In this exercise, the mean nearest-neighbour distance of 10 crystals of space group P6_3/mmc that contain carbon is calculated one candidate at a time, using r2SCAN in the unnamed plane-wave code, until one comes within 0.010 Å of 2.333 Å.

We already know the mean atomic mass of all the candidates. The values are listed below.

| candidate | mean atomic mass (u) |
|---|---|
| Hf2InC | 121 |
| Zr2InC | 77 |
| Nb2SnC | 79 |
| Ti3SiC2 | 33 |
| Hf2PbC | 144 |
| Ta2GaC | 111 |
| Ti2Al3C4 | 25 |
| Sc2GaC | 43 |
| Hf2SnC | 122 |
| Ta3SiC2 | 99 |

For crystals of space group P6_3/mmc that contain carbon, previous calculations suggest that the mean atomic mass and the mean nearest-neighbour distance tend to rise together. We choose the next candidate on that basis.

For Ti2Al3C4, the first candidate, the calculated mean nearest-neighbour distance is 2.039 Å. This is too low, so the next candidate should have a higher mean atomic mass: Ta3SiC2, with 99 u. It gives 2.280 Å. A linear estimate from the last two results suggests a mean atomic mass of about 115 u. Among those left, Ta2GaC is nearest, with 111 u. Its result is 2.333 Å. The target of 2.333 Å is met within the tolerance, so this is the crystal we wanted.